The search covers 10 crystals of space group P3m1 that contain selenium and looks for a Young's modulus of 26.81 GPa within 0.90 GPa. Each candidate is calculated in turn with SevenNet-0+D3(BJ) in SevenNet. Each candidate's volume per atom, as obtained in earlier calculations, is given here.

```
candidate	volume per atom (Å³)
Al4TeSe2S	25.115
ZrSeS	22.836
Bi5AsTe3Se3	30.098
Zn4TeSeS2	22.391
Ga3InTe2Se2	28.277
Ga4TeSe3	25.898
HfPtSnSe6	23.451
Sn3Se5S	24.320
Mg4TeSe3	27.512
Sb2TeSe	29.299
```

Earlier results for crystals of space group P3m1 that contain selenium indicate that those with a larger volume per atom mostly have a lower Young's modulus, and the search uses this.

Starting with Al4TeSe2S, the result is 38.44 GPa. The result lies above the target, so the search moves to a larger volume per atom. Ga3InTe2Se2, at 28.277 Å³, gives 26.99 GPa. This crystal is the match, found after two runs.